Tuning the minimum direct gap of LaAgSO (P4/nmm) by thickness of a film with (100) faces

For LaAgSO (P4/nmm), we seek the thickness of a film with (100) faces giving a minimum direct gap of 1.58 eV, with a tolerance of 0.02 eV, from r2SCAN calculations carried out in the unnamed code. Calculations are available only at 4.1, 8.2, 12.3 and 16.4 Å.

Starting at 4.1 Å, we obtain 1.75 eV. Because the first run, at the end of the range, produced a value above the target, the search continued on the only side left. The run at 12.3 Å gave 1.45 eV. Since the results at 4.1 Å and 12.3 Å bracket the target, we run at 8.2 Å, between the two, and obtain 1.58 eV. The result meets the target of 1.58 eV within the tolerance, ending the search after three runs.